Which of 11 crystals of space group Pm-3m that contain nitrogen has a shear modulus of 104.30 GPa, within 4.00 GPa? The shear modulus is calculated with PBEsol in VASP, one candidate at a time.

Earlier calculations have already determined the mean nearest-neighbour distance of each candidate. These values are listed here.

```
candidate  mean nearest-neighbour distance (Å)
Hf3VN4                                   2.212
TiCr3N4                                  2.060
Ti4BN3                                   2.130
Hf3TiN4                                  2.218
Co4N                                     1.987
Sc3GaN                                   2.350
Lu3InN                                   2.500
Zr3TiN4                                  2.243
Y3TiN4                                   2.354
ScHf3N4                                  2.240
ScZr3N4                                  2.266
```

For crystals of space group Pm-3m that contain nitrogen, earlier results suggest that a larger mean nearest-neighbour distance usually comes with a lower shear modulus, so the choice follows that trend.

First, Hf3VN4 is calculated, with a shear modulus of 177.40 GPa. The value is too high. Moving to a larger mean nearest-neighbour distance, we calculate Y3TiN4, whose mean nearest-neighbour distance is 2.354 Å, and obtain 142.57 GPa. The last value is too high. Choosing a larger mean nearest-neighbour distance leads to Lu3InN, with a mean nearest-neighbour distance of 2.500 Å, which gives 78.44 GPa. Taken together, the results so far and the rule that guided the search place the wanted crystal at a mean nearest-neighbour distance between 2.354 Å and 2.500 Å. None of the untried candidates falls in that range, so the search ends without a match. The closest result was that of Lu3InN, at 78.44 GPa.